Goal: find the biaxial strain in the (110) plane that gives SiGe (zinc blende) a density of 3.561 g/cm³, to within 0.009 g/cm³. Method: GFN1-xTB in tblite. Only -1.2, 0, +1.2 and +2.4 % can be used as settings.

First run: 0 %. Result: 3.612 g/cm³. So far the value is too high. Physics helps here: stretching a crystal usually lowers its density. The next run therefore uses +1.2 % and gives 3.556 g/cm³. That is close enough to 3.561 g/cm³. We stop here.